# Search among crystals that contain nitrogen for a specified density

Among 14 crystals that contain nitrogen, one is sought whose density equals 8.50 g/cm³ to within 0.30 g/cm³. Calculations with r2SCAN+D3(BJ) in the unnamed code are made for a single candidate at a time.

The candidates, with their previously known mean atomic masses, are these:

| candidate | mean atomic mass (u) |
|---|---|
| ZrMoN2 (P-3m1) | 53.8 |
| Ge3N4 (P31c) | 39.1 |
| GaIn4N5 (R-3m) | 59.9 |
| CuSeCN (P6_3mc) | 42.1 |
| CuPN2 (I-42d) | 30.6 |
| SiH22C16Br6N2F2 (P-1) | 16.1 |
| Sc3Ga2InN6 (R3) | 39.4 |
| Sc2VN3 (P-3m1) | 30.5 |
| Al2InB3N6 (P-6m2) | 23.8 |
| KN3 (I4/mcm) | 20.3 |
| Sc3InN4 (P-6m2) | 38.2 |
| H4NF (P6_3mc) | 6.2 |
| ScB3N4 (Imm2) | 16.7 |
| MoN (I4/mmm) | 55.0 |

Among crystals that contain nitrogen, a higher mean atomic mass has mostly gone with a higher density in earlier results. This trend is used to choose which candidate to try. Starting with CuSeCN gives a density of 3.65 g/cm³. The value falls short of the target, so the next candidate should have a higher mean atomic mass. GaIn4N5, at 59.9 u, gives 8.40 g/cm³. This is the crystal that was sought, and the search ends here.